Target: a mean nearest-neighbour distance of 2.4539 Å, within 0.0400 Å, among 11 crystals that contain gallium. Each candidate is calculated in turn with PBE+D3(BJ) in CP2K.

Each candidate's mean atomic mass is available beforehand, as listed here.

<table>
<tr><th>candidate</th><th>mean atomic mass (u)</th></tr>
<tr><td>GaInBiP (R3m)</td><td>106</td></tr>
<tr><td>AlGaBiN (Pmm2)</td><td>80</td></tr>
<tr><td>Al2GaInSb2As2 (Fmm2)</td><td>79</td></tr>
<tr><td>Ga4PN3 (Pmm2)</td><td>44</td></tr>
<tr><td>LaAl2Ga2 (P-3m1)</td><td>66</td></tr>
<tr><td>GaAlAs2 (P3m1)</td><td>62</td></tr>
<tr><td>GaPO4 (I-4)</td><td>27</td></tr>
<tr><td>GaIn3P4 (P-43m)</td><td>67</td></tr>
<tr><td>LiGaO2 (P4/mmm)</td><td>27</td></tr>
<tr><td>Al2GaInN4 (I-42m)</td><td>37</td></tr>
<tr><td>GaSiGeO6 (P2)</td><td>30</td></tr>
</table>

Among crystals that contain gallium, a higher mean atomic mass has mostly gone with a larger mean nearest-neighbour distance in earlier results, and the search uses this as a guide.

Al2GaInN4 was calculated first and gives 1.9471 Å. That is too low, so a crystal with a higher mean atomic mass is next: GaIn3P4, with a mean atomic mass of 67 u. It gives 2.4561 Å. That matches the target of 2.4539 Å, and the search ends after two runs.